SiSeS (P1): tuning the lattice parameter c through the share of Se replaced by P

We seek the share of Se replaced by P at which SiSeS (P1) has a lattice parameter c of 7.831 Å. A deviation of 0.009 Å is accepted. The lattice parameter c is calculated with PBEsol, using VASP. Calculations are available only at the following settings: 0, 8.33, 12.5 and 25 %.

The first setting is 8.33 %. It gives 7.959 Å. The value is too high, but one run gives no direction. A further run at 12.5 % is needed. It yields 7.931 Å. A straight line through the last two runs reaches the target at about 27.4 %. The nearest available setting is 25 %. It gives 7.826 Å. This meets the target. At 25 %, the value is 7.826 Å, close enough to 7.831 Å. The search took three runs.